At what biaxial strain in the (001) plane does the minimum direct gap of BaClF (P4/nmm) come to 5.514 eV, within 0.006 eV? This is answered by calculations with PBE+D3(BJ), carried out in CP2K. The data set contains runs for 0, +0.8, +1.6 and +2.4 %, and for no other settings.

The first setting tried is 0 %, and the result is 5.404 eV. The search started at one end of the available settings. That first value is too low, so the remaining candidates all lie on one side, and +1.6 % comes next. Its result is 5.477 eV. The last two runs define a straight line that meets the target at about +2.41 %. The nearest setting available is +2.4 %, where the calculation gives 5.515 eV. Since this falls within the tolerance, the search is complete.